At which biaxial strain in the (001) plane does the in-plane stress of VRuO4 (Cmmm) reach 5.030 GPa, within 0.500 GPa? Runs with PBEsol in Quantum ESPRESSO answer this. Only the settings -1, -0.5, +0.5 and +1 % are available for calculation, and no values in between can be run.

A first run at -1 % yields -4.430 GPa. It is known that more stretching needs more tensile stress. Because the current value is too low, the next run used +0.5 % and obtained 2.343 GPa.

A straight line through the last two runs reaches the target at about +1.10 %. The nearest available setting, +1 %, gives 4.705 GPa. This is within the tolerance. The search is complete after three runs.